Finding the pressure that gives ScAl3N4 (Pm-3m) a chosen density

We want the density of ScAl3N4 (Pm-3m) to come to 4.290 g/cm³, give or take 0.009 g/cm³, by changing the pressure. Each run is a calculation with r2SCAN in the unnamed code. Only the following settings are available for runs: 0, 4, 8 and 12 GPa.

At 0 GPa, the starting point, the result is 4.109 g/cm³.

Here pressure raises the density. With the value so far too low, that places the next run at 8 GPa, and the result there is 4.235 g/cm³.

From a straight line through the last two points we estimate 11.5 GPa. The closest setting available is 12 GPa, giving 4.294 g/cm³.

We can stop here: at 12 GPa the value is 4.294 g/cm³, close enough to the target of 4.290 g/cm³.